Search of crystals of three elements for a given band gap

This search looks for a crystal among 10 crystals of three elements whose band gap comes to 2.48 eV, to within 0.10 eV. Each is calculated in turn with MS2 in GPAW. These calculations start from structures relaxed with PBEsol.

Mean atomic mass, already available, per candidate:

| candidate | structure | mean atomic mass (u) |
|---|---|---|
| CdGeN2 | P3m1 | 53.3 |
| LiMgN | half-Heusler | 15.1 |
| LuCu2Si2 | I4/mmm | 71.6 |
| MgAl2O4 | spinel | 20.3 |
| SrSn2O3 | P2_1/m | 62.2 |
| RbBSe3 | P2_1/c | 66.6 |
| MnGaPt2 | Heusler | 128.7 |
| Cd2SeS | P-4m2 | 84.0 |
| LiPd2Ge | Heusler | 73.1 |
| Mg2ZnO3 | I4/mmm | 27.0 |

The choice follows a trend seen before in crystals of three elements. A higher mean atomic mass there mostly means a smaller band gap.

1. Starting point SrSn2O3, result 1.13 eV.
2. This lies below the target. A crystal with a lower mean atomic mass is tried next: Mg2ZnO3, at 27.0 u. The result is 2.53 eV.

That matches the target of 2.48 eV, so this crystal is the answer. Search closed after two runs.